Using GPAW 26.7.0 and PBE, the ionisation energy is calculated for candidates from a set of 11 films that contain sodium, one at a time, until a value within 0.20 eV of 2.85 eV is found. Table: band gap of each candidate, taken from earlier calculations.

| candidate | crystal structure | film | band gap (eV) |
|---|---|---|---|
| Na4SnS4(001) | P-42_1c | 3.5 Å | 2.1 |
| KNa2AuO2(001) | Pnnm | 7.9 Å | 1.2 |
| Na5I2Cl3(100) | C2/m | 12.3 Å | 3.7 |
| Na3AsS4(001) | P-42_1c | 10.8 Å | 1.8 |
| NaSrP(10-10) | P-62m | 20.0 Å | 0.6 |
| NaCaLaI6(11-20) | P312 | 7.9 Å | 2.5 |
| NaLiC2(100) | Imm2 | 8.1 Å | 3.6 |
| NaMnF4(001) | P2_1/c | 5.6 Å | 2.3 |
| NaF(001) | rock salt | 4.7 Å | 5.5 |
| NaGeN(11-20) | P6_3mc | 9.3 Å | 0.9 |
| NaYF4(11-20) | R-3m | 3.9 Å | 6.6 |

Earlier results for films that contain sodium show that those with a larger band gap mostly have a higher ionisation energy. This guides the choice of candidates.

Starting with Na4SnS4(001), the calculation yields an ionisation energy of 5.62 eV.

The value is too high. NaSrP(10-10), with its smaller band gap of 0.6 eV, is calculated next and yields 2.69 eV.

The search is complete: the crystal sought has been identified after two runs.